This entry follows a search through 12 point defects in crystals that contain hafnium for a defect formation energy of 7.255 eV, within 0.500 eV. Each candidate is calculated in turn with PBE, using the unnamed code. Here is the outward shift of the neighbours for each candidate, taken from earlier calculations.

| candidate | crystal structure | defect | mean outward shift of neighbours (Å) |
|---|---|---|---|
| ZrHfCrN3 | P3m1 | Cr-on-Zr antisite, cell of 36 atoms | −0.08 |
| HfCoNiSi2 | I-4m2 | Hf vacancy, cell of 24 atoms | 0.00 |
| Hf3CN2 | I4/mmm | N-on-C antisite, cell of 30 atoms | 0.01 |
| HfWCN | P3m1 | C vacancy, cell of 35 atoms | 0.03 |
| HfPdBi | I4mm | Hf-on-Bi antisite, cell of 27 atoms | −0.08 |
| ZrHf6TiC2N6 | Pm | C vacancy (site 1 of 2), cell of 31 atoms | 0.06 |
| BaSrHfTiO6 | F-43m | Ba vacancy, cell of 39 atoms | 0.06 |
| HfNbCN | R3m | Hf vacancy, cell of 27 atoms | 0.07 |
| Hf3TiO8 | I-42m | Hf vacancy (8-fold site), cell of 23 atoms | 0.26 |
| Hf3ZnN | Cmcm | Hf vacancy (14-fold site), cell of 29 atoms | 0.05 |
| Hf3NbC4 | R-3m | Nb vacancy, cell of 31 atoms | 0.08 |
| ZrHf2Si4SnO16 | Immm | Si vacancy (site 2 of 2), cell of 23 atoms | 0.30 |

In earlier results for point defects in crystals that contain hafnium, the ones with a larger outward shift of the neighbours have mostly had a higher defect formation energy too. We use this to pick the next candidate.

A first calculation for the Cr-on-Zr antisite in ZrHfCrN3 gives a defect formation energy of 2.939 eV.

Too low. We move to a larger outward shift of the neighbours and try the N-on-C antisite in Hf3CN2 (0.01 Å), which gives −1.157 eV.

Against the rule of thumb, the N-on-C antisite in Hf3CN2 moved the result away from the target. The outward shift of the neighbours clearly isn't the whole story, so the search goes on. Since that is too low, we pick the Hf vacancy in Hf3TiO8, whose outward shift of the neighbours is larger at 0.26 Å. Its result is 15.989 eV.

Since that is too high, we pick the C vacancy in ZrHf6TiC2N6, whose outward shift of the neighbours is smaller at 0.06 Å. Its result is 1.977 eV.

Since that is too low, we pick the Nb vacancy in Hf3NbC4, whose outward shift of the neighbours is larger at 0.08 Å. Its result is 7.205 eV.

This crystal is the one we were after, and the search ends.